### Picking one of the crystals of four elements by its minimum direct gap

Using PBE0@PBE in GPAW 26.7.0, I went through 12 crystals of four elements one at a time to find one with a minimum direct gap of 7.511 eV, allowing 0.200 eV. I used structures that had been relaxed beforehand with r2SCAN.

Each candidate's mean atomic mass was known in advance and is given here.

```json
[
  {"candidate": "Cd6Te4SeS", "structure": "P3", "mean atomic mass (u)": 108},
  {"candidate": "HfMoN2O2", "structure": "C2/m", "mean atomic mass (u)": 56},
  {"candidate": "SrZr2PbO6", "structure": "P4/mmm", "mean atomic mass (u)": 57},
  {"candidate": "AlIn2SbP2", "structure": "Imm2", "mean atomic mass (u)": 73},
  {"candidate": "Ba2ZnGe2O7", "structure": "P-42_1m", "mean atomic mass (u)": 50},
  {"candidate": "AgHgAsS3", "structure": "Cc", "mean atomic mass (u)": 80},
  {"candidate": "KLaSn2O6", "structure": "Fm-3m", "mean atomic mass (u)": 51},
  {"candidate": "KLi2InF6", "structure": "Fm-3m", "mean atomic mass (u)": 28},
  {"candidate": "Ca6Bi3Br2Cl", "structure": "P31m", "mean atomic mass (u)": 89},
  {"candidate": "Ba3CaNb2O9", "structure": "P6_3/mmc", "mean atomic mass (u)": 52},
  {"candidate": "AlGaIn4N6", "structure": "Cm", "mean atomic mass (u)": 53},
  {"candidate": "BaHf2SnO6", "structure": "Pmm2", "mean atomic mass (u)": 71}
]
```

Among crystals of four elements, earlier results showed mean atomic mass and minimum direct gap mostly moving in opposite directions: a higher mean atomic mass usually meant a smaller minimum direct gap. This guided the choice.

I started with AlIn2SbP2, which gave 1.598 eV. Too low, so I moved to a lower mean atomic mass and tried Ba2ZnGe2O7, whose mean atomic mass is 50 u. The result was 5.973 eV. The result fell short, so the next pick was KLi2InF6, which has a lower mean atomic mass (28 u). That gave 7.466 eV. That was within the tolerance of the target, so this crystal was the one I was looking for.